### Solution: choosing among crystals that contain sulfur by shear modulus

We look among 11 crystals that contain sulfur for one with a shear modulus of 10 GPa, within 2 GPa. Each candidate is calculated separately with PET-MAD-S 1.6 in UPET.

Previous calculations have already given the volume per atom of all candidates, summarised below.

```
candidate      structure  volume per atom (Å³)
ReWS6             P4/mmm                24.998
Na6LiAuS4           C2/m                22.749
ZnHg2Te2S           P3m1                29.985
Hf3SnTeSe2S5          Cm                24.934
BeAg2SnS4          I-42m                21.154
Hf2SN2          P6_3/mmc                14.189
Mg2Ge2SeC2S         Fmm2                17.436
Hf2SeS              Imm2                18.147
Nb2S5               Pbam                27.530
Mg4TeSe2S           P3m1                27.085
Ge8Sn4Te8SeS3       P3m1                27.647
```

Previous results for crystals that contain sulfur indicate that the shear modulus is mostly lower when the volume per atom is larger. That helps us choose among the candidates.

Starting with BeAg2SnS4, we find a shear modulus of 23 GPa. The value exceeds the target. Next is Hf3SnTeSe2S5, with a larger volume per atom, namely 24.934 Å³. The calculation gives 26 GPa. This is a step in the wrong direction: Hf3SnTeSe2S5 moved away from the target even though the volume per atom suggested otherwise. We carry on. Since the value is too high, the next candidate should have a larger volume per atom. We choose Nb2S5 (27.530 Å³), which gives 10 GPa. The search ends here, since this is the crystal we wanted.